For TiSiO4 (P2), the strain along [010] under uniaxial stress is varied until the band gap comes to 4.108 eV within 0.006 eV. Runs use the unnamed code with r2SCAN. Calculations can be run at -3.6, -2.4, -1.2 and 0 % and at no other settings.

Run 1 at -1.2 %: 4.072 eV. The value is too low. With only one run the direction is unknown, so the next run probes 0 % and gives 4.017 eV. A straight line through the last two runs reaches the target at about -2.0 %. The nearest available setting, -2.4 %, gives 4.108 eV. The tolerance is met, which completes the search after three runs.